We look for a minimum direct gap of 0.519 eV, within 0.040 eV, among 9 crystals of space group R-3m that contain sulfur. Each candidate is calculated in turn with vdW-DF-cx in SIESTA.

From previous calculations, the mean nearest-neighbour distances of the candidates are:

```
candidate    mean nearest-neighbour distance (Å)
AgBiS2                                    2.7712
GaS                                       2.3676
Pb5Te2S3                                  3.0661
SnS2                                      2.6091
Pb4Sb2Te2S5                               2.9726
GaCuS2                                    2.2308
Pb2TeS                                    3.0593
NaBiS2                                    2.8747
Pb2SeS                                    3.0142
```

The choice is guided by a trend seen earlier for crystals of space group R-3m that contain sulfur. Those with a larger mean nearest-neighbour distance mostly show a smaller minimum direct gap.

We start with Pb2TeS. Its minimum direct gap comes out as 0.621 eV. The result is too high. We move to a crystal with a larger mean nearest-neighbour distance, Pb5Te2S3 (3.0661 Å), which gives 0.520 eV. The result is within the tolerance. This is the crystal we were searching for.